### Biaxial strain in the (0001) plane needed for a chosen mean nearest-neighbour distance in CuS (P6_3mc)

Which biaxial strain in the (0001) plane brings the mean nearest-neighbour distance of CuS (P6_3mc) to 2.2070 Å within 0.0009 Å? Runs with PBEsol in the unnamed plane-wave code answer this. The available settings are -2.4, -1.2, 0, +1.2 and +2.4 %. No other settings can be run.

We start at 0 %. The result is 2.2165 Å. The current value is too high, and stretching a crystal usually moves its atoms apart. We therefore try -1.2 % and get 2.2111 Å. A straight line through the last two runs reaches the target near -2.1 %. The closest available setting is -2.4 %, which gives 2.2072 Å. So -2.4 % is the answer, with 2.2072 Å. That took three runs.